Setting the volume per atom of TaCo6Mo (P4/mmm) by varying the biaxial strain in the (001) plane

Our question concerns TaCo6Mo (P4/mmm): which biaxial strain in the (001) plane yields a volume per atom of 12.31 Å³ within 0.03 Å³? We proceed by running MACE-MPA-0 calculations in MACE. Since calculations could be done at 0, +1.5, +3 and +4.5 % only, the question must be answered among these values.

The first run, at +1.5 %, gives 12.07 Å³. Because stretching a crystal usually gives it more volume and the current value is too low, the search moves to +3 %. The result there is 12.22 Å³. Drawing a straight line through the last two results, we expect the target near +3.9 %. We therefore run at +4.5 %, the closest available setting, and obtain 12.36 Å³. The results for the adjacent settings +3 % and +4.5 % straddle 12.31 Å³, and neither is close enough. Of the two, +4.5 % is nearer, giving 12.36 Å³. Drawing a straight line between the two results, one would expect to reach the target at about +4.0 %.